Among 9 point defects in crystals that contain gallium, one is sought whose substitution energy equals 0.9 eV within 0.1 eV. Each candidate is calculated in turn with PET-OMAD-S in UPET. Values of the change in volume per atom for the candidates are known from earlier calculations and are collected below.

| candidate | crystal structure | defect | change in volume (%) |
|---|---|---|---|
| Ti2GaC | P6_3/mmc | Si-doped, cell of 32 atoms | -0.77 |
| AlGaSbAs | R3m | Pb-doped, cell of 28 atoms | 2.66 |
| ScGaCu2O4 | P-3m1 | Si-doped, cell of 32 atoms | -1.52 |
| Ga2In3As5 | R3m | Ge-doped, cell of 30 atoms | -1.19 |
| AlGa2As2N | Imm2 | Sn-doped, cell of 30 atoms | 1.74 |
| Al5GaP3N3 | Cm | Sc-doped, cell of 36 atoms | 1.36 |
| Ga4CuRu | Pmmm | Ir-doped, cell of 24 atoms | -0.12 |
| Ga3Sb2As | P3m1 | S-doped, +3% biaxial strain in the (0001) plane, cell of 24 atoms | -1.31 |
| AlGaO3 | R32 | Sn-doped, cell of 40 atoms | 2.76 |

In earlier results for point defects in crystals that contain gallium, those with a larger change in volume per atom mostly had a higher substitution energy. The search relies on this trend when choosing candidates. Starting with Sc-doped Al5GaP3N3, the search obtains a substitution energy of -1.1 eV. The value falls short of the target. The next choice is Sn-doped AlGaO3, which has a larger change in volume per atom of 2.76 %, and the calculation gives 5.2 eV. From the last two results, a linear estimate puts the target at a change in volume per atom of about 1.80 %. The best match among the remaining candidates is Sn-doped AlGa2As2N, with 1.74 %. It gives 0.9 eV. That result is within the tolerance, so this is the crystal that was sought.